We are looking among 9 crystals that contain selenium for one with a longitudinal speed of sound of 3.80 km/s, give or take 0.03 km/s. Candidates are calculated one by one with MACE-MPA-0 in MACE 0.3.16. The mean nearest-neighbour distance for each candidate is already known from earlier calculations:

```
candidate            mean nearest-neighbour distance (Å)
Cs2Y2Hg2SeS5 (Amm2)                               2.7598
Pb8TeSe6S (P2/m)                                  3.1019
TiPbSeO2 (P4/mmm)                                 2.2884
Ge3SnTe2Se2 (C2/m)                                2.8890
ScInSe3 (Cm)                                      2.6653
Sn4Te2SeS5 (Cm)                                   2.6759
TiSbTe2Se2 (Pm)                                   2.6771
Mg2Hg2SeS3 (R3m)                                  2.5213
MgZnCd2Te2Se2 (P1)                                2.6169
```

For crystals that contain selenium, earlier results point to a trend: as the mean nearest-neighbour distance goes up, the longitudinal speed of sound mostly goes down. So a larger mean nearest-neighbour distance suggests a lower longitudinal speed of sound, and we pick accordingly.

1. Starting with TiSbTe2Se2, we get a longitudinal speed of sound of 2.13 km/s.
2. Too low. Next is TiPbSeO2, whose mean nearest-neighbour distance is smaller at 2.2884 Å, and it gives 4.77 km/s.
3. A linear estimate from the last two points lands at about 2.4312 Å for mean nearest-neighbour distance. The closest remaining candidate is Mg2Hg2SeS3 (2.5213 Å), which gives 3.81 km/s.

This is the crystal we were looking for, so the search stops after three runs.